### Setting the lattice parameter b of MgZnSnO4 (Imma) by varying the pressure

Which pressure gives MgZnSnO4 (Imma) a lattice parameter b of 6.2148 Å, allowing 0.0030 Å? The answer comes from calculations with PET-OMAD-S, run in UPET. Runs can only be done at 0, 1.5, 3 and 6 GPa. Nothing in between is available.

The first run, at 0 GPa, gives 6.2320 Å. The value so far is too high. Since pressure usually shortens the lattice parameters, the next run moves to 3 GPa, which gives 6.1997 Å. From a linear estimate through the last two points, the target lies near 1.6 GPa. The closest available setting, 1.5 GPa, yields 6.2154 Å. With 6.2154 Å at 1.5 GPa, the target is reached.